We look for the share of S replaced by Se that brings the band gap of Mo4Te5S3 (Cm) to 0.48 eV, allowing a deviation of 0.01 eV. Each run uses rev-vdW-DF2 in Quantum ESPRESSO. We are restricted to runs at 0, 33.3, 66.7 and 100 %.

Starting at 33.3 %, we obtain 0.29 eV. Since the result is too low and one point alone does not give a direction, a second run follows at 0 %. The result is 0.24 eV.

The value moved away from the target. We therefore turn around and calculate at 66.7 %, which gives 0.37 eV. Since the last step helped but fell short, the next run goes further, to 100 %, and gives 0.48 eV. No more runs are needed, since this result is within the tolerance of the target.